## A search through crystals of space group Cmcm for a given mean nearest-neighbour distance

One of 9 crystals of space group Cmcm is wanted with a mean nearest-neighbour distance of 3.34 Å, within 0.05 Å. Candidates are calculated one at a time with MACE-MPA-0, using MACE. For every candidate, the mean atomic mass is known in advance and given in the following table.

| candidate | mean atomic mass (u) |
|---|---|
| TiFe2O5 | 29.9 |
| Ni2AuSn | 108.3 |
| YTlGe | 122.0 |
| RbNaSe | 62.5 |
| LaSn4 | 122.8 |
| TiAl2 | 33.9 |
| Fe4O5 | 33.7 |
| BaSn | 128.0 |
| InPbI3 | 140.5 |

In earlier calculations on crystals of space group Cmcm, a higher mean atomic mass has mostly been accompanied by a larger mean nearest-neighbour distance, which gives the search a sensible direction.

To start with, TiAl2 is calculated and gives 2.72 Å. The value lies below the target. A higher mean atomic mass is needed, and Ni2AuSn, with 108.3 u, gives 2.62 Å. Against expectation, Ni2AuSn takes the value away from the target. The mean atomic mass alone cannot decide the matter, and the search goes on. Being too low, the result points towards a higher mean atomic mass, so InPbI3 is tried next. Its mean atomic mass is 140.5 u, and it yields 3.32 Å. This result is close enough to the target of 3.34 Å, which makes this crystal the one sought.